The aim here is to find the strain along [0001] under uniaxial stress at which TaNbCN (P3m1) has a volume per atom of 11.026 Å³, give or take 0.020 Å³, using calculations with r2SCAN in GPAW. The choice is limited, as the calculations can be carried out only at -2.4, -1.2, 0, +1.2 and +2.4 %.

We begin at +1.2 %, which yields 11.220 Å³. Because stretching a crystal usually gives it more volume, a value that is too high points towards 0 %. Running that setting yields 11.127 Å³. A linear estimate from the last two runs points to roughly -1.3 %, so the next run is at -1.2 %, the nearest available, giving 11.031 Å³. The result is within the tolerance, so the search finishes after three runs.